For NaNdS2 (R-3m), the biaxial strain in the (0001) plane is varied until the band gap lies within 0.01 eV of 4.18 eV. The band gap at each setting is calculated with r2SCAN0+D4 in the unnamed code. Lattice parameters and atomic positions were fixed at the values from a PBE relaxation. Runs are available only at -1, -0.5, 0, +0.5 and +1 %.

A first calculation at 0 % yields 4.10 eV. Too low, but one run gives no direction. A second run at +1 % yields 4.18 eV. This is within the tolerance, and the search ends.